Goal: find among 13 crystals that contain sulfur one with a band gap of 2.107 eV within 0.100 eV. Candidates are calculated one after another using PBE0 in VASP. The crystal structures were relaxed beforehand with LDA.

The table lists the mean atomic mass of all candidates, known beforehand.

```
candidate      structure  mean atomic mass (u)
BaCuSF            P4/nmm                    63
Bi2Sb2Te5S            P1                   133
Al2CS                R3m                    25
Cd4Te2SeS           Pmm2                   102
ZnCdSeS             P3m1                    72
Zn2SeS              P3m1                    60
ZnHgS2              P3m1                    83
Bi4Sb4Te10SeS         P1                   135
Ba4SeS7               P1                    71
Ba2Se3S               Pc                    91
Cd4TeSe2S             Pm                    96
MgZn2S3             P3m1                    42
Ba4Se3S5              P1                    79
```

Guide for this search: among crystals that contain sulfur, those with a higher mean atomic mass mostly have a smaller band gap. This comes from earlier results.

1. The first candidate is Ba2Se3S. Its band gap comes out as 2.371 eV.
2. That is too high. Next comes a crystal with a higher mean atomic mass: Cd4Te2SeS, at 102 u. It gives 2.123 eV.

This is the crystal the search was for. The search ends.